### A target maximum zone-centre phonon frequency without LO shift among crystals of space group Cm

Which of 9 crystals of space group Cm has a maximum zone-centre phonon frequency without LO shift of 630 cm⁻¹, within 30 cm⁻¹? Candidates are calculated one at a time with MACE-MPA-0 using MACE. The following values of the mean nearest-neighbour distance were calculated earlier. There is one per candidate.

| candidate | mean nearest-neighbour distance (Å) |
|---|---|
| Sc2HfGeO7 | 1.89 |
| LuNb2AlO8 | 1.93 |
| Zr2V2SeS7 | 2.41 |
| AlIn2As2P | 2.48 |
| Na3Tl2Ag3Se4 | 2.78 |
| Al5CoNi | 2.49 |
| InBSb2 | 2.32 |
| In2SiGeO7 | 1.77 |
| In2Ni3Au2 | 2.55 |

The choice of candidate relies on earlier results for crystals of space group Cm. In those results, the maximum zone-centre phonon frequency without LO shift is mostly lower where the mean nearest-neighbour distance is larger.

1. The first crystal tried is Na3Tl2Ag3Se4, with a maximum zone-centre phonon frequency without LO shift of 240 cm⁻¹.
2. The result is below the target. The next candidate should have a smaller mean nearest-neighbour distance. That is InBSb2, at 2.32 Å, which gives 481 cm⁻¹.
3. From a straight line through the last two results, the mean nearest-neighbour distance should be about 2.04 Å. LuNb2AlO8, with 1.93 Å, is the nearest one left. It gives 871 cm⁻¹.

The search ends here without a match. Based on the results so far and the rule that guided the search, the wanted crystal should have a mean nearest-neighbour distance between 1.93 Å and 2.32 Å. None of the untried candidates falls in that range. The closest result was that of InBSb2, at 481 cm⁻¹.